### Elastic constant C12 screening across crystals of three elements

Among 12 crystals of three elements, a crystal with an elastic constant C12 of 32.90 GPa ± 4.00 GPa is sought. Candidates are calculated one by one with MACE-MPA-0+D3(BJ) in MACE.

The candidates and their volume per atom, taken from earlier calculations:

| candidate | structure | volume per atom (Å³) |
|---|---|---|
| NaTaO3 | R-3 | 13.0 |
| NbCuS3 | R3c | 17.8 |
| CaMg2Sb2 | P-3m1 | 27.5 |
| ScAlSe3 | P3m1 | 24.1 |
| ZrPtS4 | P-3m1 | 19.9 |
| Na3AgO2 | R-3m | 19.6 |
| Al2CdTe4 | spinel | 28.8 |
| SrCa2Se3 | P-3m1 | 27.0 |
| Sr4Sb2O | I4/mmm | 29.8 |
| Al3InO6 | R-3 | 10.5 |
| LuYO3 | P3m1 | 13.0 |
| In2CdO4 | spinel | 14.2 |

Among crystals of three elements, a larger volume per atom mostly goes with a lower elastic constant C12, according to earlier results. The choice of the next candidate follows this trend.

Run 1: ZrPtS4, elastic constant C12 46.07 GPa.

This is too high, so a crystal with a larger volume per atom is next: ScAlSe3, with a volume per atom of 24.1 Å³. It gives 29.53 GPa.

This is within the tolerance of the target, so this crystal is the one sought.